The question is which of 10 crystals that contain sodium has a band gap of 3.1 eV, within 0.1 eV. The band gap is calculated for one candidate at a time with PBEsol in VASP 6.6.1.

For each candidate, the table below lists the formation energy from earlier calculations.

| candidate | structure | formation energy (eV/atom) |
|---|---|---|
| NaTa3O8 | Pmmn | -2.79 |
| NaNb2CuO6 | R3 | -2.27 |
| NaLiCo2O4 | Pmm2 | -1.36 |
| NaHgAs | P4/nmm | -0.19 |
| Na4Ag3AuTe2Se2 | Fmm2 | -0.52 |
| BaNaSnBiO6 | F-43m | -1.70 |
| KNaTaNbO6 | R3 | -2.65 |
| Na3AgSb4Se7S | Cm | -0.51 |
| Na2CuO2 | I4/mmm | -1.07 |
| Na3LiZn2S4 | Imm2 | -0.94 |

For crystals that contain sodium, those whose formation energy is higher have mostly had a band gap that is smaller, according to earlier results. That guides which candidate comes next.

The first candidate is NaLiCo2O4, and its band gap comes out as 0.0 eV.

Too low, so I pick NaTa3O8, whose formation energy is lower at -2.79 eV/atom. Its result is 3.1 eV.

That matches the target of 3.1 eV, and the search stops after two runs.